# Tuning the volume per atom of La2Mn3Ir3Ge4 (P2/m) by biaxial strain in the (001) plane

The aim is to find the biaxial strain in the (001) plane at which La2Mn3Ir3Ge4 (P2/m) has a volume per atom of 16.49 Å³ to within 0.03 Å³. Each run is a PBEsol calculation in the unnamed plane-wave code. Only -1.5, -0.75, 0, +0.75 and +1.5 % can be used as settings for the runs.

Starting from 0 % gives 16.81 Å³. The value so far is too high. Since stretching a crystal usually gives it more volume, the next run uses −0.75 %, which gives 16.66 Å³.

A straight line through the last two results puts the target near −1.60 %. We run the nearest available setting, −1.5 %, and get 16.50 Å³. With the result this close to 16.49 Å³, within the tolerance, no further runs are needed. The search took three runs.